In this protocol the elastic constant C12 of 10 crystals that contain phosphorus is calculated one crystal after the other with r2SCAN+D3(BJ) in VASP 6.6.1 until one of them reaches 128.14 GPa within 2.00 GPa. The starting point is the formation energy of the candidates, taken from earlier calculations and given in the following table.

| candidate | structure | formation energy (eV/atom) |
|---|---|---|
| PBr3 | P6_3 | −0.60 |
| AlSnPS | P3m1 | −0.48 |
| Al3GaSb2P2 | P-4m2 | −0.40 |
| Al4Sb3P | P-43m | −0.29 |
| Mg3P2 | P-3m1 | −0.80 |
| AlGePS | P3m1 | −0.56 |
| Al4As3P | P-43m | −0.63 |
| AlSiPS | P3m1 | −0.62 |
| Al4PN3 | P-43m | −1.17 |
| PI3 | P6_3 | −0.33 |

Earlier results for crystals that contain phosphorus show that those with a higher formation energy mostly have a lower elastic constant C12, and this guides the choice of the next candidate.

The first candidate is AlSnPS, for which the elastic constant C12 comes out as 29.60 GPa.

To raise the value toward the target, a crystal with a lower formation energy is chosen next: Al4PN3, at −1.17 eV/atom, which gives 127.04 GPa.

With this value inside the tolerance, the crystal sought has been found, and the search ends after two runs.